### Searching crystals that contain lutetium for a wanted band gap

The task is to find, among 12 crystals that contain lutetium, a crystal with a band gap of 2.71 eV give or take 0.10 eV. We work through the candidates one by one, using PW91 in SIESTA. All calculations start from crystal structures relaxed with PBE.

We already know the mean atomic mass of all candidates, as the following table shows.

```
candidate    structure  mean atomic mass (u)
SrLu2SnO6          R32                 65.23
LaLu2AlO6         Amm2                 61.18
LuSc2AlO6           R3                 38.79
Lu4Ti3O12          R-3                 54.50
LuGaO3          I4/mcm                 58.54
RbLuTeSe          Pmm2                116.75
LaLu2FeO6         Amm2                 64.07
LaLuAl2O6        I-42m                 46.38
LuNi2      cubic Laves                 97.45
LaLu2YO6            Pm                 67.38
LaLuY2O6          P3m1                 58.77
Lu2Si2O7          C2/m                 47.10
```

For crystals that contain lutetium, earlier results point to an opposite trend: a higher mean atomic mass mostly means a smaller band gap. That trend guides our choice.

1. The search opens with LaLu2FeO6, whose calculated band gap is 0.97 eV.
2. The result is below the target. We therefore move to a lower mean atomic mass and try LuSc2AlO6 (38.79 u), which gives 4.37 eV.
3. Drawing a straight line through the last two results, we expect the target near a mean atomic mass of 51.13 u. The closest remaining candidate is Lu4Ti3O12, at 54.50 u, which gives 2.70 eV.

This is the crystal that meets the target, found after three runs.